Selection from crystals of space group Cm by minimum direct gap

A crystal with a minimum direct gap of 0.8 eV, within 0.1 eV, was sought among 14 crystals of space group Cm. The minimum direct gap was calculated for one candidate after another with GFN1-xTB in tblite. The volume per atom of each candidate is known from earlier calculations and is listed below.

\begin{tabular}{lr}
\hline
candidate & volume per atom (Å³) \\
\hline
Mo4Se5S3 & 19.20 \\
Si7Ge8Sn & 23.62 \\
Si4Ge & 22.44 \\
W4SeS7 & 17.26 \\
W3SeS5 & 17.20 \\
InB4P5 & 14.30 \\
W2MoS6 & 17.07 \\
AlB4P5 & 13.67 \\
SiGe3 & 23.72 \\
Si2GeC5 & 9.90 \\
Si3Ge13 & 23.89 \\
B6P5N & 10.79 \\
B3AsN2 & 10.28 \\
W3MoSe3S5 & 17.82 \\
\hline
\end{tabular}

Among crystals of space group Cm, earlier results indicate that the minimum direct gap is mostly smaller where the volume per atom is larger. This served as a guide in the search.

The first candidate taken was Mo4Se5S3, and its minimum direct gap came out as 1.3 eV.

To bring the result down, Si4Ge was taken next, as its volume per atom of 22.44 Å³ is larger. It gave 0.8 eV.

This crystal is therefore the one that was looked for, and the search was ended there.